The volume per atom of InSb (zinc blende) depends on the pressure, and PBE runs in GPAW 26.7.0 are used to find where it reaches 33.6 Å³, within 0.3 Å³. Runs are available only at the following settings: 0, 2, 4, 6 and 8 GPa.

At 0 GPa, the first run yields 36.1 Å³. The current value is too high. Since pressure lowers the volume per atom, the next run uses 4 GPa, which gives 33.1 Å³. The results at 0 GPa and 4 GPa lie on either side of the target. A run at 2 GPa, in between, gives 34.4 Å³. Between 2 GPa and 4 GPa the result passes the target of 33.6 Å³, but both values stay outside the tolerance and no further setting is available. The best result is 33.1 Å³, at 4 GPa. A straight line through the two results reaches the target at about 3.2 GPa.